# Searching crystals that contain iodine for a target elastic constant C11

Among 11 crystals that contain iodine, one with an elastic constant C11 of 37.0 GPa (tolerance 3.0 GPa) is wanted. Candidates are calculated singly with MACE-MPA-0+D3(BJ) in MACE. Previous calculations provide the volume per atom of every candidate, as listed below.

| candidate | structure | volume per atom (Å³) |
|---|---|---|
| Cd2PbI6 | R3m | 37.1 |
| CuSbPI | P3m1 | 23.2 |
| AgBiAsI | R3m | 27.8 |
| YIO | P4/nmm | 23.9 |
| Zn2PI | P3m1 | 25.3 |
| BaYbPI | R3m | 33.2 |
| Bi2IBrO2 | P4mm | 22.0 |
| AgBiPI | R3m | 26.1 |
| Zn2SbI | P3m1 | 31.8 |
| NiIBr | R3m | 25.8 |
| In4I3Cl | P3m1 | 37.5 |

In earlier results for crystals that contain iodine, the elastic constant C11 is mostly lower where the volume per atom is larger. The search relies on this within these crystals.

First, YIO is calculated, giving an elastic constant C11 of 123.6 GPa. Since the value is too high, we choose In4I3Cl, whose volume per atom is larger at 37.5 Å³. The result is 9.5 GPa. A linear estimate from the last two results points to a volume per atom near 34.2 Å³. The closest remaining candidate is BaYbPI, at 33.2 Å³, with a result of 68.5 GPa. A straight line through the last two results puts the target at a volume per atom of about 35.5 Å³. Of the remaining candidates, Cd2PbI6 comes nearest (37.1 Å³) and gives 31.6 GPa. No untried candidate has a volume per atom between 33.2 Å³ and 37.1 Å³, which is where the results and the search rule place the wanted crystal. The search therefore stops after four runs. Of all results, the one for Cd2PbI6 came closest, at 31.6 GPa.